## Finding the share of S replaced by Se at which LaS (rock salt) reaches a target lattice parameter a

For LaS (rock salt), we look for the share of S replaced by Se that brings the lattice parameter a to 6.107 Å, within 0.010 Å. The runs are done with r2SCAN in the unnamed code. Runs can only be done at 0, 25, 50, 75 and 100 %. Nothing in between is available.

The first run, at 0 %, gives 5.889 Å. Run 1 was at an end of the available range. The value was too low. The search continues on the one remaining side. Setting 25 % gives 5.947 Å.

The linear estimate from the last two runs puts the target near 94 %. We run at 100 %, the closest setting, and obtain 6.107 Å. The run at 100 % gives 6.107 Å, which meets the target, after three runs in total.

Each run described in this section is given in the table, ordered by when it was made.

| share replaced (%) | a (Å) |
|---|---|
| 0 | 5.889 |
| 25 | 5.947 |
| 100 | 6.107 |